We looked for the biaxial strain in the (001) plane at which the density of CdTe (zinc blende) comes to 5.78 g/cm³, give or take 0.01 g/cm³. All runs were done with r2SCAN in GPAW. Keep in mind that results exist only at -3, -2, -1 and 0 %.

A first calculation at 0 % comes out at 5.70 g/cm³. So far the result is too low. We know that stretching a crystal usually lowers its density, so the search moves to -1 %. That run gives 5.74 g/cm³. Going by a straight line through the last two runs, the target should be at about -2.0 %. Running at the nearest setting, -2 %, gives 5.78 g/cm³. That counts as a match for the target, and the search ends here after three runs.